We determine at what strain along [001] under uniaxial stress the minimum direct gap of AlGaIn2Sb2As2 (Cm) comes to 0.28 eV within a tolerance of 0.01 eV. The calculations are carried out with r2SCAN in VASP. Runs are available at -1.6, -0.8, 0, +0.8 and +1.6 % and at no other setting.

The search opens with a run at 0 %, which gives 0.33 eV. The first value is above the target, and to learn which direction to take, we perform a second run at +1.6 %, where the result is 0.23 eV.

A straight line through the last two runs reaches the target at about +0.80 %. The nearest available setting is +0.8 %, and there the calculation gives 0.28 eV. That is close enough to the target, so the search stops at this point, having taken three runs.